The question here is at which thickness of a film with (0001) faces the band gap of GeO2 (P3_221) reaches 4.232 eV, within 0.010 eV. We answer it with r2SCAN calculations in VASP. The available settings are 5.7, 7.6, 9.5 and 11.4 Å, and no others can be run.

Our first run is at 5.7 Å, with a result of 2.655 eV. The first run already used the setting at one end of the range, and the result came out too low. That leaves only the settings on one side, so the next run uses 9.5 Å, which gives 4.209 eV. We are closer but not yet there, so the next run goes further, to 11.4 Å. It gives 4.236 eV. With that, the result is inside the tolerance and no further runs are needed.